Which share of Cl replaced by H gives LiCl (rock salt) a lattice parameter a of 5.0642 Å, to within 0.0500 Å? Calculations with PBEsol in Quantum ESPRESSO 7.5 are used to find out. Consider only 0, 25, 50, 75 and 100 %, since runs at any other setting are not possible here.

A first calculation at 25 % gives 4.9268 Å. The value is below the target, and a single point gives no direction. We therefore try 0 %, which gives 5.0634 Å. Since this agrees with the target 5.0642 Å within the tolerance, the search stops here.